## TiWSi2 (Pmc2_1) and the biaxial strain in the (001) plane needed for a target density

At which biaxial strain in the (001) plane does the density of TiWSi2 (Pmc2_1) reach 8.38 g/cm³, within 0.01 g/cm³? Calculations with PBEsol in CP2K answer this. Each candidate setting must come from this list: 0, +1, +2 and +3 %.

Starting at +1 %, we get 8.30 g/cm³. So far the result is too low, and physics points the way: stretching a crystal usually lowers its density. The search therefore tries 0 % and obtains 8.38 g/cm³. This one is within the tolerance, and the search finishes.